Here the task is to tune the strain along [0001] under uniaxial stress until the volume per atom of B6P (R-3m) is 8.483 Å³, within 0.005 Å³. The runs are done with PET-OMAD-S+D3(BJ) in UPET 0.3.1. Keep in mind that runs exist for -0.5, 0, +0.5 and +1 % only.

The calculation at 0 % comes out at 8.514 Å³. At this point the result is too high, and stretching a crystal usually gives it more volume. The search therefore continues with -0.5 %, which yields 8.485 Å³. The result is within the tolerance, and the search is finished after two runs.